**Which of the crystals of four elements meets a shear modulus target**

The search covers 12 crystals of four elements. Sought: a shear modulus of 92 GPa within 4 GPa, calculated with MACE-MPA-0 in MACE, one candidate per run. Known volume per atom per candidate, taken from previous calculations:

| candidate | volume per atom (Å³) |
|---|---|
| MnCo4W3P4 (Pm) | 11.8 |
| Sc2AlGaO6 (P-6m2) | 11.0 |
| Al2In3BiAs4 (R3m) | 28.6 |
| Ni6SiGeSn (P-6) | 12.8 |
| CuAgIrRu (P3m1) | 14.6 |
| SrVNiAs2 (I-4m2) | 20.0 |
| Zn2SiGeSb4 (Pc) | 28.9 |
| Sc2Hf3BC4 (R3m) | 13.1 |
| Ru2Os2GeSn3 (P1) | 16.7 |
| Al2In6SbAs7 (Amm2) | 28.7 |
| V2MnCoP2 (R3m) | 13.2 |
| TiPtSn2Se8 (C2/m) | 25.9 |

For crystals of four elements, volume per atom and shear modulus have mostly moved in opposite directions in earlier results: a larger volume per atom, a lower shear modulus. Candidates are picked accordingly.

Run 1: Ni6SiGeSn. Result 36 GPa. Being below the target, this result points to a crystal with a smaller volume per atom. Sc2AlGaO6, whose volume per atom is 11.0 Å³, gives 89 GPa. This crystal meets the target within tolerance, found after two runs. End of search.